Minimum direct gap screening across crystals that contain germanium

The task is to find which of 8 crystals that contain germanium has a minimum direct gap of 3.0 eV, within 0.1 eV. Single-candidate runs with MS2 in VASP are used. The crystal structures were relaxed beforehand with PBE. The following table gives the mean atomic mass, known beforehand, for every candidate.

```
candidate	mean atomic mass (u)
In6PtGe2O9 (Fm-3m)	65
SiGe11 (Cm)	69
Ge2SnSe3 (Cm)	83
Ge2N2O (Cmc2_1)	38
Mg4SiGeO8 (P3m1)	23
GeSnO3 (Amm2)	48
Ge5Te2SeS2 (I4mm)	76
TiGe3O8 (C2/m)	33
```

Trend for crystals that contain germanium from earlier results: higher mean atomic mass, mostly smaller minimum direct gap. The search follows this trend.

Starting with Ge5Te2SeS2 gives 0.6 eV.

The value is below the target. The next candidate, Ge2N2O, has a lower mean atomic mass (38 u) and gives 3.0 eV.

With a deviation from 3.0 eV inside the tolerance, this crystal is the one sought.